# Finding the share of Co replaced by Ir that gives Co3PdSi8 (Cmmm) a chosen volume per atom

At what share of Co replaced by Ir does the volume per atom of Co3PdSi8 (Cmmm) come to 15.476 Å³, give or take 0.100 Å³? This search answers the question with MACE-MPA-0 calculations run in MACE. Runs are available at 0, 33.3, 66.7 and 100 % and at no other settings.

We begin at 0 % and obtain 13.656 Å³. With the starting setting at the edge of what is available and its result below the target, the search can only proceed in one direction. It moves to 66.7 %, where the calculation returns 15.080 Å³. Fitting a straight line through the last two runs, we expect the target near 85 %. The closest setting available is 100 %, and there the result is 15.809 Å³. The search ends without a match. The target of 15.476 Å³ falls between the results of 66.7 % and 100 %, which are adjacent among the available settings, yet neither comes within the tolerance. Of the two, 100 % is closer, at 15.809 Å³, and linear interpolation puts the target near 85 %.